A minimum direct gap of 5.141 eV, within 0.200 eV, is the target for a search among 11 crystals that contain germanium. The calculations use PBE in CP2K, one candidate after another. Relaxation of the crystal structures was done first, with LDA. Known values of the mean atomic mass for all candidates:

```
candidate,mean atomic mass (u)
GeO2 (P3_121),34.88
Mg2SiGeO6 (R3),24.53
Si2GeO6 (C222),24.98
Mg2HfGeO6 (R3),39.57
ZnGeAs2 (I-42d),71.96
Hf3GeSn4N8 (Pm),74.69
GeSn2N4 (P2_1/m),52.30
GeO2 (rutile),34.88
ZrHf2Ge3O9 (P4/mmm),54.01
Li8GeO6 (P6_3cm),14.94
HfSiGeSnO8 (I-4m2),43.83
```

The search is guided by a trend seen in earlier results for crystals that contain germanium: where the mean atomic mass is higher, the minimum direct gap is mostly smaller.

The calculation for ZrHf2Ge3O9 comes first and yields 1.725 eV. To raise the result, a crystal with a lower mean atomic mass is taken: Mg2SiGeO6 (24.53 u). Its result is 5.112 eV. Its result meets the target of 5.141 eV within the tolerance, and the search among the crystals ends.